The task is to find the pressure that brings the density of Sn3Te2Se (P-3m1) to 6.497 g/cm³, within 0.050 g/cm³. Each run is a PBE calculation in ABINIT. Only the settings 0, 2, 4 and 8 GPa are open to us.

The first run, at 0 GPa, gives 6.139 g/cm³. So far the value is too low. We know that pressure raises the density. The search therefore moves to 4 GPa. The result is 6.644 g/cm³. The last two runs define a straight line. That line hits the target at roughly 2.8 GPa. The run at 2 GPa, the nearest setting, gives 6.407 g/cm³. Consider the neighbours 2 GPa and 4 GPa. One result lies below 6.497 g/cm³, the other above. Both lie outside the tolerance. The closer of the two is 2 GPa, at 6.407 g/cm³. Drawing a straight line between them gives about 2.8 GPa for the target.